For Ba2LaRuO6 (P-1), which pressure gives a band gap of 2.25 eV within 0.01 eV? Calculations with B3PW91 in VASP 6.6.1 decide. Before these calculations, the structures had been relaxed with HSE06. Runs can be made only at 0, 4, 8 and 16 GPa.

First run, at 0 GPa: 2.37 eV. Since the first run already sat at an end of the range and came out too high, every remaining candidate lies on one side of it. Next: 4 GPa. Result: 2.34 eV. By a straight line through the last two points, the target lies at about 16.0 GPa. Next run at 16 GPa, the nearest possible setting, gives 2.25 eV. That meets the target of 2.25 eV within the tolerance, so no further run is needed.